**Which biaxial strain in the (111) plane gives the wanted in-plane stress for Cu3AsS4 (P-43m)**

The in-plane stress of Cu3AsS4 (P-43m) should come to -2.7 GPa, within 0.2 GPa. I search over the biaxial strain in the (111) plane, with BEEF-vdW in VASP. I have no settings other than -2, -1, +1 and +2 % to work with.

Starting point -1 %. Result: -1.2 GPa. Current result: too high. Because more stretching needs more tensile stress, the next setting is -2 %. It gives -2.6 GPa. This is close enough to -2.7 GPa. The search ends after two runs.